For Nb6C5N (P-31m), the aim is to find the biaxial strain in the (0001) plane at which the mean nearest-neighbour distance becomes 2.204 Å, within 0.001 Å. This was done with PBEsol, using VASP 6.6.1. I should say that runs are possible at -1.5, -1, -0.5 and 0 % and at nothing in between.

The first setting tried was 0 %, and it gave 2.213 Å. Up to now the value is too high. It is known that stretching a crystal usually moves its atoms apart. Following that, the search moves on to -1 %, where the result is 2.204 Å. This result is close enough to 2.204 Å, so no further runs are needed. The search took two runs in total.